Screening crystals that contain bismuth for a chosen shear modulus

Aim of this series: pick out, from 11 crystals that contain bismuth, a crystal with a shear modulus of 24 GPa within 1 GPa, calculating one candidate at a time with PBEsol in the unnamed plane-wave code.

Earlier calculations had given the formation energy for every candidate. These values are listed below.

| candidate | structure | formation energy (eV/atom) |
|---|---|---|
| Ca6SiBiN2 | Fm-3m | -0.8975 |
| ThBiTe | P4/nmm | -0.9373 |
| AlGa3Bi3P | Pmm2 | -0.0004 |
| Ba2Na4SrCaBi4 | C2/m | -0.7155 |
| Bi4AsIO4 | C2/m | -0.9105 |
| MgCuBi | half-Heusler | -0.1322 |
| KBiO2 | R-3m | -1.3331 |
| In3BiS6 | P2_1/m | -0.5355 |
| Pb2BiSb3S6O6 | P1 | -0.6872 |
| LiBiPCl | Pmn2_1 | -0.8116 |
| Gd4BiSbO4 | P4/mmm | -2.7353 |

The next candidate was chosen using earlier results for crystals that contain bismuth, in which a higher formation energy mostly came with a lower shear modulus.

The first crystal calculated was Bi4AsIO4, with a result of 37 GPa.

Too high, so a crystal with a higher formation energy was taken next: AlGa3Bi3P (formation energy -0.0004 eV/atom). It gave 24 GPa.

Its result lay within the tolerance, so this was the crystal looked for. The search ended after two runs.